Which of 13 crystals that contain magnesium reaches a formation energy of -0.80 eV/atom? A deviation of up to 0.06 eV/atom is accepted. The candidates are calculated one after the other, using HSE06 in VASP 6.6.1.

For each candidate, the volume per atom was calculated earlier. The table below collects these values.

| candidate | structure | volume per atom (Å³) |
|---|---|---|
| MgP4 | P2_1/c | 19.5 |
| MgS | P4_2/mnm | 23.6 |
| Mg2InCuS4 | I-42m | 22.2 |
| MgBeHg2Te4 | P3m1 | 31.7 |
| RbMg4As2P | P4/mmm | 25.4 |
| MgSnAs2 | I-42d | 27.6 |
| MgIn2O4 | spinel | 12.8 |
| Mg4GaInAg2S8 | Amm2 | 22.9 |
| MgVPO6 | Cm | 12.1 |
| Mg5TeSeS3 | Cm | 19.8 |
| MgZn2BeTe4 | P3m1 | 28.4 |
| Mg2AlCuSe4 | I-42m | 24.0 |
| Mg5TeS4 | I4/m | 19.2 |

Among crystals that contain magnesium, a larger volume per atom mostly goes with a higher formation energy. Earlier results show this. The search uses it as a guide.

1. Run 1: MgZn2BeTe4. Result: -0.64 eV/atom.
2. Since the value is too high, MgSnAs2 follows. Its volume per atom of 27.6 Å³ is smaller. The calculation gives -0.41 eV/atom.
3. MgSnAs2 did not bring the result closer. The volume per atom is only a rough guide. Since the value is too high, Mg2AlCuSe4 follows. Its volume per atom of 24.0 Å³ is smaller. The calculation gives -1.11 eV/atom.
4. A straight line through the last two results puts the target at a volume per atom of about 25.6 Å³. Among those left, RbMg4As2P comes nearest, at 25.4 Å³. It gives -0.76 eV/atom.

The tolerance is met. This crystal is the result of the search.